# Which of the crystals that contain gallium has the volume per atom we are after

The question was which of 12 crystals that contain gallium has a volume per atom of 25.303 Å³, within 0.600 Å³. I calculated the volume per atom one candidate at a time with PET-OMat-S+D3(BJ) in UPET.

Below is the mean atomic mass of each candidate, which was known beforehand.

\begin{tabular}{lrr}
\hline
candidate & structure & mean atomic mass (u) \\
\hline
Al3Ga5Se8 & P3m1 & 66.33 \\
Ga3InSbAs3 & Cm & 83.81 \\
GaInTe2 & P-3m1 & 109.94 \\
GaInN2 & Pmc2\_1 & 53.14 \\
Al7GaP4N4 & Pm & 27.41 \\
Ga5CuTe8 & P-42m & 102.35 \\
Ga5InSe4S2 & Cm & 70.29 \\
Al2GaSe2S & Cm & 52.28 \\
Sr2NbGaO6 & Fm-3m & 43.39 \\
Ga5BiSb4 & R3m & 104.46 \\
AlGa2P2N & Cm & 40.40 \\
Ga4SbAs3 & Cmc2\_1 & 78.18 \\
\hline
\end{tabular}

Among crystals that contain gallium, a higher mean atomic mass has mostly gone with a larger volume per atom in earlier results. That steered which candidate I picked next.

1. The first candidate was Sr2NbGaO6, and its volume per atom came out as 12.580 Å³.
2. With the result too low, Ga5CuTe8 came next because of its higher mean atomic mass (102.35 u). It gave 29.420 Å³.
3. A straight line through the last two results puts the target at a mean atomic mass of about 87.94 u. Of the candidates left, Ga3InSbAs3 comes nearest (83.81 u), and it gave 25.682 Å³.

That matches the target of 25.303 Å³, so the search among the crystals ended here after three runs.